## Selecting one of the crystals of three elements by its shear modulus

The target is a shear modulus of 103.68 GPa with a tolerance of 5.00 GPa, among 15 crystals of three elements. Calculations use PET-MAD-S 1.6 in UPET 0.3.1, one candidate at a time.

From earlier calculations, the candidates have the following volumes per atom:

\begin{tabular}{lr}
\hline
candidate & volume per atom (Å³) \\
\hline
Zr3CN (R-3) & 14.94 \\
Mo2SbP (P-6m2) & 16.83 \\
ZnSiO3 (R-3) & 8.95 \\
ZrMo3N4 (P-6m2) & 10.59 \\
PbZrO3 (cubic perovskite) & 14.36 \\
ZnHg2Te3 (I-4m2) & 33.02 \\
In3As2P (P3m1) & 27.49 \\
Mg6SbAs3 (Cm) & 22.60 \\
Zr4Si3Ge5 (Cm) & 17.79 \\
Zr2TiAl (P4/mmm) & 19.96 \\
Nb6AsP5 (Cm) & 16.24 \\
NaSnN (P6\_3mc) & 17.61 \\
Mg4PbS5 (I4/mmm) & 19.89 \\
Al3Ga3Ag2 (P-4m2) & 16.54 \\
NbWSi4 (F222) & 13.84 \\
\hline
\end{tabular}

Earlier calculations on crystals of three elements show volumes per atom and shear moduli mostly moving in opposite directions: a larger volume per atom tends to come with a lower shear modulus. The search relies on this.

1. We begin with Mg6SbAs3. Its shear modulus comes out as 23.21 GPa.
2. The last result is below the target, so ZrMo3N4 follows, whose volume per atom of 10.59 Å³ is smaller. It yields 162.84 GPa.
3. Drawing a straight line through the last two points gives a volume per atom of about 15.68 Å³ for the target. Nb6AsP5, with 16.24 Å³, is the nearest remaining candidate and gives 97.25 GPa.
4. A linear estimate from the last two results places the target near a volume per atom of 15.69 Å³. The closest candidate left is Zr3CN, at 14.94 Å³, which yields 104.51 GPa.

That matches the target of 103.68 GPa, and the search among the crystals stops here.